At which share of Pb replaced by Zn does the lattice parameter a of Pb (fcc) come to 3.8109 Å, within 0.0500 Å? We answer this with PBEsol runs in GPAW. The only settings we can calculate are 0, 25, 75 and 100 %.

We start at 75 % and get 4.2223 Å. Too high so far, and the direction is unclear from a single run. We add a run at 100 %: 3.8386 Å. That is within the tolerance. The search takes two runs in total.